The thickness of a film with (001) faces is sought at which HfN (rock salt) has a work function of 2.11 eV within 0.01 eV. Each run is an r2SCAN calculation in VASP. All calculations use structures relaxed earlier with PBEsol. Calculations are available only at 4.5, 9, 13.5 and 18 Å.

The search begins at 4.5 Å, giving 2.71 eV. The first run used an extreme setting and gave a value that is too high, which leaves settings on one side only. The next is 9 Å, giving 2.17 eV. Moving further in the same direction, a run at 18 Å gives 2.08 eV. The results at 9 Å and 18 Å bracket the target. A run at 13.5 Å, between them, gives 2.11 eV. This meets the target within the tolerance, and no further runs are needed.